# Finding the strain along [0001] under uniaxial stress that gives Ta3WC4 (R-3m) a target density

At which strain along [0001] under uniaxial stress does the density of Ta3WC4 (R-3m) reach 15.04 g/cm³, within 0.01 g/cm³? We answer this with PBEsol calculations in VASP. Our choice is restricted to -2, -1, 0, +1 and +2 %, because these are the only settings at which a run can be done.

We start at 0 % and obtain 14.91 g/cm³. At this point the value is too low. Recall that stretching a crystal usually lowers its density. Following this, we move to -2 %, which gives 15.04 g/cm³. Since this lies within the tolerance, we stop here.